### Matching the density of states near the Fermi level of NbMoN2 (P-6m2) to a target through the thickness of a film with (11-20) faces

At which thickness of a film with (11-20) faces does the density of states near the Fermi level of NbMoN2 (P-6m2) reach 0.407 states/eV per atom, within 0.010 states/eV per atom? Calculations with PBEsol in VASP 6.6.1 answer this. No setting other than 4.4, 5.9, 7.3 and 8.8 Å can be run.

The first run, at 5.9 Å, gives 0.465 states/eV per atom. This exceeds the target, but a single run cannot show the direction. At 4.4 Å, the second run yields 0.692 states/eV per atom. The last step went the wrong way, so the next run is at 7.3 Å, on the other side. It gives 0.411 states/eV per atom. The result is within tolerance, which ends the search after three runs.